## Finding the pressure that gives NbN (NiAs type) a chosen c-axis product of resistivity and mean free path

We seek the pressure at which NbN (NiAs type) has a c-axis product of resistivity and mean free path of 19.81 ×10⁻¹⁶ Ω m², to within 0.04 ×10⁻¹⁶ Ω m², and determine it with r2SCAN calculations in the unnamed code. Calculations are available only at the following settings: 0, 4, 8 and 12 GPa.

Starting at 8 GPa, we find 19.51 ×10⁻¹⁶ Ω m². Too low, then. To learn which way the value moves, a second run is made at 12 GPa, yielding 19.25 ×10⁻¹⁶ Ω m².

A straight line through the last two runs reaches the target at about 3.4 GPa. The nearest setting available is 4 GPa, which gives 19.82 ×10⁻¹⁶ Ω m². This is close enough to the target, and no further run is needed.